Search for a given band gap in crystals that contain tin

Question: which of 12 crystals that contain tin has a band gap of 2.29 eV, within 0.04 eV? The band gap is calculated with RPBE in GPAW 26.7.0, one candidate at a time. The structures were relaxed beforehand with PBE+D3(BJ), a different method. The table gives the known mean atomic mass for every candidate.

| candidate | mean atomic mass (u) |
|---|---|
| PtSn2S6 (P-3m1) | 69.43 |
| HfSnSe3S (P3m1) | 94.36 |
| HfSnSe2S2 (Pm) | 86.54 |
| SnSe2 (CdI2 type) | 92.22 |
| ZrSnSe3S (P3m1) | 79.82 |
| NbSnS4 (P2/m) | 56.64 |
| SnSeS (R3m) | 76.58 |
| HfSnS4 (P-3m1) | 70.91 |
| ReSnSe4 (P-3m1) | 103.47 |
| ZrSnTe4 (P2/m) | 120.06 |
| HfSn2S6 (P-3m1) | 67.59 |
| SnCl4 (C2/c) | 52.10 |

Since a higher mean atomic mass has mostly meant a smaller band gap for crystals that contain tin in earlier results, the next candidate is picked by its mean atomic mass.

First candidate: HfSnSe3S, with a band gap of 0.56 eV.

The result is too low. Next comes SnCl4, whose mean atomic mass is lower (52.10 u). It gives 2.29 eV.

The result meets the target of 2.29 eV, which ends the search with this crystal.